### Locating a desired Fermi velocity among crystals of space group R-3m that contain molybdenum

I searched 9 crystals of space group R-3m that contain molybdenum for a Fermi velocity of 6.65 ×10⁵ m/s within 0.10 ×10⁵ m/s. The Fermi velocity of each candidate was computed individually with PBE in GPAW. I took the structures from an earlier relaxation with PBEsol. For all candidates the mean atomic mass is known beforehand, as shown here.

```
candidate  mean atomic mass (u)
NbMo                         94
TiMoN2                       43
NaMoO2                       38
TaMo                        138
TiMo                         72
ZrMoN2                       54
VMoN2                        44
W3Mo                        162
TaMoC2                       75
```

The choice was guided by earlier results for crystals of space group R-3m that contain molybdenum, in which a higher mean atomic mass mostly came with a higher Fermi velocity.

I began with VMoN2, which gave 4.08 ×10⁵ m/s. This is too low, so I turned to a crystal with a higher mean atomic mass: TaMo, whose mean atomic mass is 138 u. It gave 5.64 ×10⁵ m/s. To bring the value up, I chose W3Mo, whose mean atomic mass is higher at 162 u. Its result was 7.82 ×10⁵ m/s. I found no crystal that meets the target of 6.65 ×10⁵ m/s. Judging by the values obtained and by the rule used to choose candidates, the sought crystal would have a mean atomic mass from 138 u to 162 u. None of the candidates not yet computed lies in this interval. Of those computed, TaMo came closest, with 5.64 ×10⁵ m/s.